The band gap of W3MoS8 (Imm2) should come to 0.782 eV, within 0.003 eV. I searched for the biaxial strain in the (010) plane that does this, using LDA in SIESTA. I didn't relax the structures with the method used here. They had been relaxed with PBE+D3(BJ) beforehand. We can only run it at 0, +0.75, +1.5 and +2.25 %.

The first run, at 0 %, gave 0.788 eV.

The first run used a setting at one end of the range, and its value was too high. So only settings on one side are left. Next I tried +1.5 %. It gives 0.717 eV.

The runs at 0 % and +1.5 % bracket the target. Next was +0.75 %, in between. That gave 0.773 eV.

No setting hits the target. 0 % and +0.75 % sit next to each other, and 0.782 eV falls between their results. Neither is close enough. The best is 0 % at 0.788 eV. Linear interpolation puts the target at about +0.30 %.